Searching crystals of space group P3m1 that contain sulfur for a target band gap

The question is which of 14 crystals of space group P3m1 that contain sulfur has a band gap of 2.236 eV, within 0.080 eV. We calculate the band gap one candidate at a time with LDA in Quantum ESPRESSO 7.5. The crystal structures had been relaxed beforehand with PBE. The table gives the mean atomic mass of each candidate, which is known in advance.

| candidate | mean atomic mass (u) |
|---|---|
| NaCoCuS2 | 42 |
| Mg2ZnS3 | 35 |
| Hg2SeS | 128 |
| CdZnS2 | 60 |
| Ba2SO | 81 |
| CdPbS2 | 96 |
| CaZnCdS3 | 52 |
| ZnHg2S3 | 94 |
| MgCdSeS | 62 |
| Cd2SeS | 84 |
| ZnCd2S3 | 64 |
| ZnS | 49 |
| MgCdTeS | 74 |
| Cd2TeS | 96 |

Among crystals of space group P3m1 that contain sulfur, those with a higher mean atomic mass mostly have a smaller band gap, judging by earlier results. That shapes which candidate we try.

1. We start with ZnS. Its band gap is 1.760 eV.
2. We fell short, so the next pick has a lower mean atomic mass. That is Mg2ZnS3, with 35 u, giving 2.288 eV.

So this is the one, and the search ends here.